The task: find the share of Se replaced by Te at which Zn3HgSe4 (Cm) has a density of 6.16 g/cm³, give or take 0.01 g/cm³. Each trial is a Stillinger-Weber calculation run in LAMMPS. Keep in mind that results can be obtained for 0, 25, 50, 75 and 100 % only, so those are the settings we can check.

The first run, at 75 %, gives 6.33 g/cm³. That is too high. From one run we cannot tell which way to go, so we try 100 % next. It gives 6.36 g/cm³. The direction was wrong, so the next setting is 50 %, on the other side. The result is 6.28 g/cm³. That step helped but fell short. Going on to 25 % gives 6.21 g/cm³. A straight line through the last two runs reaches the target at about 7 %. The nearest available setting is 0 %, and it gives 6.16 g/cm³. This is within the tolerance, so the search ends here.